A step-by-step search among crystals that contain hafnium for a target maximum zone-centre phonon frequency without LO shift

Here is our question. Which of 10 crystals that contain hafnium has a maximum zone-centre phonon frequency without LO shift of 706.68 cm⁻¹, within 10.00 cm⁻¹? We calculate the maximum zone-centre phonon frequency without LO shift for one candidate at a time, using PET-OMAD-S in UPET 0.3.1. Earlier calculations give the mean nearest-neighbour distance of each candidate. The table below lists these values.

```
candidate,mean nearest-neighbour distance (Å)
HfTa2C3 (Immm),2.230
Zr3Hf2VN6 (P3m1),2.211
HfSi5C6 (P3m1),1.909
Zr3Hf3RuN7 (I4mm),2.189
HfTiGe2 (Pmn2_1),2.609
Zr2Hf3N5 (Immm),2.247
Hf2GeN4 (Pm),1.942
HfMoCO (P3m1),2.202
HfSi4C5 (P3m1),1.913
Hf6NbC4N3 (R3m),2.253
```

For crystals that contain hafnium, a larger mean nearest-neighbour distance mostly goes with a lower maximum zone-centre phonon frequency without LO shift. Earlier results show this. It helps us pick the next candidate.

The search starts at Zr2Hf3N5. There the maximum zone-centre phonon frequency without LO shift is 561.38 cm⁻¹. The value lies below the target. The next candidate should have a smaller mean nearest-neighbour distance. HfMoCO has 2.202 Å, and it gives 707.50 cm⁻¹. This crystal fits. The search is over.